At which share of Au replaced by In does the density of Au (bcc) reach 12.3 g/cm³, within 0.6 g/cm³? I ran WC calculations in SIESTA to find out. For this check, the available settings are 0, 25, 50, 75 and 100 %, so the answer has to come from one of those.

Starting point 75 %, result 9.8 g/cm³. The value is below the target, but one run says nothing about the slope. A second run at 50 % gives 12.7 g/cm³. Close enough to the target of 12.3 g/cm³. Done after two runs.